Runs with PET-OMAD-S in UPET 0.3.1 are used to find a crystal with a transverse speed of sound of 4.414 km/s, within 0.070 km/s. There are 12 crystals of two elements to choose from, and they are calculated one at a time.

The mean nearest-neighbour distance of each candidate is known from earlier calculations. The table lists these values.

| candidate | structure | mean nearest-neighbour distance (Å) |
|---|---|---|
| BaAl4 | I4/mmm | 2.837 |
| HfSi2 | Cmcm | 2.555 |
| AlAg8 | I4/mmm | 2.822 |
| SiSn | wurtzite | 2.591 |
| LiMg | CsCl type | 2.952 |
| ZrPt | Cmcm | 2.750 |
| Pd3Ir | Cu3Au type | 2.725 |
| AuPd4 | R-3m | 2.742 |
| SnSe | rock salt | 2.973 |
| KPb3 | R-3m | 3.343 |
| ReB2 | P6_3/mmc | 1.955 |
| Ge7C | C2/m | 2.176 |

For crystals of two elements, earlier results link mean nearest-neighbour distance and transverse speed of sound. A higher value of one mostly comes with a lower value of the other. The choice of candidates follows this.

The first run is for Pd3Ir. It gives 2.523 km/s. The result is too low. So the search turns to a smaller mean nearest-neighbour distance. The choice is Ge7C, at 2.176 Å. Its result is 2.932 km/s. This result is too low. A crystal with a smaller mean nearest-neighbour distance is therefore next. This is ReB2, with a mean nearest-neighbour distance of 1.955 Å. It gives 4.458 km/s. This is within the tolerance. This crystal is the one sought.